**Finding a target elastic constant C33 within crystals that contain gallium**

Goal: an elastic constant C33 of 167.03 GPa, with a tolerance of 7.00 GPa. Candidates: 11 crystals that contain gallium. Method: r2SCAN in the unnamed plane-wave code, one crystal per run. Candidates and their mean nearest-neighbour distance, from earlier calculations:

| candidate | structure | mean nearest-neighbour distance (Å) |
|---|---|---|
| TaGaO4 | I4_1/amd | 1.839 |
| GaIn5N6 | P31m | 2.070 |
| Al2GaInSb4 | P-4m2 | 2.693 |
| Ga5InAs6 | P3m1 | 2.471 |
| Ga2CuAgSe4 | I-4 | 2.451 |
| AlGa2Sb3 | I-4m2 | 2.660 |
| GaAlSb2 | P3m1 | 2.661 |
| GaCoCuRu | P4mm | 2.495 |
| GaAlAs2 | P-4m2 | 2.456 |
| Lu3GaO6 | R-3 | 2.057 |
| AlGa2In3P6 | P31m | 2.414 |

The choice rests on earlier results for crystals that contain gallium. There, the elastic constant C33 is mostly lower where the mean nearest-neighbour distance is larger.

First up: Lu3GaO6. Result: 226.82 GPa. The last result is above the target, so the search moves to a larger mean nearest-neighbour distance. GaIn5N6, with 2.070 Å, gives 250.41 GPa. The result for GaIn5N6 moved away from the target, against the rule of thumb. Mean nearest-neighbour distance is not all that counts. To bring the value down, the next candidate has a larger mean nearest-neighbour distance: AlGa2In3P6 (2.414 Å). It returns 166.12 GPa. With this result, the crystal sought is identified.